### Search among films with (11-20) faces that contain silver for a specified work function

Which of 8 films with (11-20) faces that contain silver has a work function of 4.7 eV, within 0.1 eV? The work function is calculated with LDA in VASP, one candidate at a time.

Values of the mean nearest-neighbour distance are available for all candidates from earlier calculations. They are set out in the following table.

```
candidate        crystal structure                    film  mean nearest-neighbour distance (Å)
CoAg(11-20)                WC type                   6.6 Å                                 2.40
SrAgAs(11-20)             P6_3/mmc                   6.7 Å                                 2.71
SrCuAgSi(11-20)                R3m                   8.4 Å                                 2.57
AgAuSeS(11-20)                 R3m                   6.0 Å                                 2.35
Ag2F(11-20)              CdI2 type                   5.8 Å                                 2.37
MgAg(11-20)                   R-3m                   4.5 Å                                 2.78
InAg2(11-20)                   R3m                   6.1 Å                                 2.73
Li3Ag2(11-20)                    –  8 Å, Ag at the surface                                 2.55
```

For films with (11-20) faces that contain silver, a smaller work function has mostly been found together with a larger mean nearest-neighbour distance in earlier results, and candidates are chosen on this basis.

1. For Li3Ag2(11-20), the first candidate, a work function of 4.3 eV is calculated.
2. Since the result is too low, a smaller mean nearest-neighbour distance is required. The candidate Ag2F(11-20) (2.37 Å) gives 5.0 eV.
3. A straight line through the last two results puts the target at a mean nearest-neighbour distance of about 2.45 Å. Of the candidates left, CoAg(11-20) comes nearest, at 2.40 Å. It gives 4.7 eV.

The crystal looked for is thus identified, its result matching the target of 4.7 eV.